The aim is to find the biaxial strain in the (110) plane at which Ni3Pt (Cu3Au type) has an in-plane stress of 3.590 GPa, to within 0.800 GPa. I use r2SCAN in the unnamed plane-wave code. The settings I can compute are limited to -2, -1, +1 and +2 %.

Run one, at -1 %: -3.948 GPa.
Result so far: too low. It is known that more stretching needs more tensile stress, which points to +1 %. That run gives 3.441 GPa.
That is within the tolerance, so the search ends here.